Matching a target volume per atom within crystals that contain zirconium

Which of these 11 crystals that contain zirconium has a volume per atom of 15.215 Å³, within 0.400 Å³? I answered this with PBE calculations in VASP, one candidate after another.

Each candidate is listed with its mean atomic mass, known beforehand.

| candidate | structure | mean atomic mass (u) |
|---|---|---|
| Zr4CoAg | I422 | 88.62 |
| ZrTi3O8 | P2/m | 30.23 |
| ZrHfSi2O8 | P2 | 37.82 |
| CaZrRu2O6 | R32 | 42.94 |
| Zr2HfTi4NbSi8 | Pmm2 | 54.37 |
| Zr5Bi3Sb | P6_3/mcm | 133.87 |
| ZrMoSi2 | R-3m | 60.84 |
| Zr4GaIn | P-6m2 | 91.57 |
| ZrNbPb2O6 | P4/mmm | 69.45 |
| Zr4HfTiN6 | Cm | 56.27 |
| ZrTiGe2O8 | P-42m | 34.36 |

For crystals that contain zirconium, earlier results suggest that the volume per atom is mostly larger when the mean atomic mass is higher. I pick the next candidate with this in mind.

My first calculation is for Zr4HfTiN6. The result is 11.675 Å³. That is too low, so I take a crystal with a higher mean atomic mass: Zr4CoAg, with 88.62 u. It gives 19.797 Å³. Drawing a straight line through the two most recent results, the target corresponds to a mean atomic mass of roughly 70.37 u. Of the candidates left, ZrNbPb2O6 (69.45 u) is nearest, and its result is 14.160 Å³. This entry ends the search. Judging by the computed values and the rule I followed, the target crystal would need a mean atomic mass from 69.45 u to 88.62 u. I could not find an untried candidate within those bounds. Of all results, ZrNbPb2O6's 14.160 Å³ was the closest.